**Looking for the biaxial strain in the (001) plane that gives Zr2WMoN4 (Cm) the wanted volume per atom**

We want the volume per atom of Zr2WMoN4 (Cm) at 10.84 Å³, within 0.01 Å³, and need the biaxial strain in the (001) plane that gets us there. Method: PBEsol, program: VASP 6.6.1. The available settings are limited to -1, -0.5, 0, +0.5 and +1 %, and the answer must be sought among these.

First run at 0 %: 10.91 Å³. −0.5 % is the next setting to try, since the current value is too high and stretching a crystal usually gives it more volume. It comes out at 10.84 Å³. This falls within the tolerance of the target, and the search ends after two runs.